### Density as a selection criterion for crystals of three elements

From a set of 10 crystals of three elements, a crystal with a density of 8.6 g/cm³, allowing a deviation of 0.1 g/cm³, is to be found. Each candidate is calculated individually in LAMMPS at the MEAM level.

For all candidates, the mean atomic mass is available in advance, as listed below.

| candidate | structure | mean atomic mass (u) |
|---|---|---|
| MnFe2Ni5 | Cmmm | 57.5 |
| FeCo2Ni | P3m1 | 58.1 |
| Mn3Fe9Co4 | Pmmm | 56.4 |
| Cr2Fe2Ni | Fmm2 | 54.9 |
| Fe4Co3Ni | P4/mmm | 57.4 |
| FeCoNi6 | Pmm2 | 58.4 |
| Fe2CoNi | P-6m2 | 57.3 |
| Mn2FeNi | P2/m | 56.1 |
| MnFe4Co2 | Fmm2 | 56.6 |
| CrFeNi2 | Pmmm | 56.3 |

Earlier results for crystals of three elements show that those with a higher mean atomic mass mostly have a higher density. This is used to guide the choice of candidates.

For Fe2CoNi, the first candidate, the calculated density is 8.3 g/cm³. The last result falls short of the target. A candidate with a higher mean atomic mass is therefore calculated: FeCoNi6 (58.4 u), which yields 8.7 g/cm³. With this result inside the tolerance, the crystal is identified as the one sought, after two runs.